Calculations with SevenNet-0 in SevenNet 0.13.0 are used to find the thickness of a film with (100) faces at which the mean nearest-neighbour distance of Si2GeC (Pmn2_1) equals 1.9986 Å to within 0.0004 Å. The available settings are limited to 4.9, 6.5, 8.1 and 9.7 Å, and no runs are possible in between.

The first run, at 9.7 Å, gives 2.0184 Å. With 8.1 Å, the next run gives 2.0125 Å. This follows from the first run, which used the outermost setting and returned a value that was too high, so only one side of the range was left to search.

Not far enough yet. At 6.5 Å, further along, the value is 1.9994 Å. The change was in the right direction but too small, so 4.9 Å is run next and gives 1.9984 Å. The search ends at 4.9 Å, where the value is 1.9984 Å. Four runs were needed.

The runs described above are listed below in the order in which they were carried out.

| thickness (Å) | mean nearest-neighbour distance (Å) |
|---|---|
| 9.7 | 2.0184 |
| 8.1 | 2.0125 |
| 6.5 | 1.9994 |
| 4.9 | 1.9984 |